The question is which of 12 crystals that contain phosphorus has an effective electron mass of 0.34 mₑ, within 0.03 mₑ. We calculate the effective electron mass for one candidate at a time, with PBE in VASP 6.6.1.

For each candidate, the band gap is known from previous calculations, as listed here.

| candidate | structure | band gap (eV) |
|---|---|---|
| Na2P2Te3S3 | Cm | 0.99 |
| Ga3PO7 | R3m | 3.08 |
| Ga5SbP4 | Imm2 | 0.47 |
| PbSbPO6 | P312 | 2.43 |
| Mg3Cd3P4 | P-42m | 0.32 |
| GaPO4 | I-4 | 4.64 |
| Ga3InP4 | Pm | 0.90 |
| AlGaBP3 | Imm2 | 0.79 |
| Na6SbPS8 | P-4 | 1.79 |
| NaCrP2S7 | C2 | 1.22 |
| BaSrMg4P4 | P-3m1 | 1.18 |
| Li3PO4 | Pnma | 5.83 |

Earlier results for crystals that contain phosphorus show that those with a larger band gap mostly have a larger effective electron mass. This guides the choice of the next candidate. The first calculation, for NaCrP2S7, gives 0.76 mₑ. We are above the target and go to a smaller band gap: the calculation for Mg3Cd3P4, with a band gap of 0.32 eV, yields 0.06 mₑ. A straight line through the last two results puts the target at a band gap of about 0.68 eV. Of the remaining candidates, AlGaBP3 (0.79 eV) comes nearest. It gives 0.36 mₑ. This crystal is therefore the one we were looking for, and the search ends after three runs.